### Looking through crystals of space group Imm2 for the effective hole mass we are after

Among 13 crystals of space group Imm2, which one has an effective hole mass close to 0.090 mₑ? We accept anything within 0.010 mₑ. Each run is a PBEsol+D3(BJ) calculation in GPAW 26.7.0. The geometries were fixed in advance. They had been relaxed with PBEsol. First, the known values. Earlier calculations give each candidate's band gap, as listed here.

```
candidate   band gap (eV)
Ga2InAsP2           0.716
Cd3Te2Se            0.469
GaIn4P5             0.706
AlGaInN3            1.187
MgCd2Te3            1.176
MgCd2S3             1.659
AlGa2SbAs2          0.433
Ge2N2O              2.711
MgCd2Se3            1.090
AlGa2AsP2           1.377
B3SbAsP             0.444
Al2GaSb2As          0.520
AlGaInP3            1.428
```

For crystals of space group Imm2, a larger band gap mostly goes with a larger effective hole mass. That is what earlier results show. So it guides which candidate we pick.

The first candidate is MgCd2Se3. Its effective hole mass comes out at 0.283 mₑ.

Above target. We go to Ga2InAsP2, with its smaller band gap of 0.716 eV, and get 0.138 mₑ.

The last two results define a straight line. That line reaches the target near a band gap of 0.592 eV. So we take Al2GaSb2As, at 0.520 eV, and get 0.126 mₑ.

That is too high. So we want a crystal whose band gap is smaller. We take B3SbAsP, with a band gap of 0.444 eV. It gives 0.239 mₑ.

With B3SbAsP, we got further from the target. The rule of thumb did not hold here. The band gap clearly is not the whole story. Being above the target, this calls for a smaller band gap. AlGa2SbAs2, at 0.433 eV, gives 0.095 mₑ.

This is close enough to 0.090 mₑ. So this crystal is the one we wanted.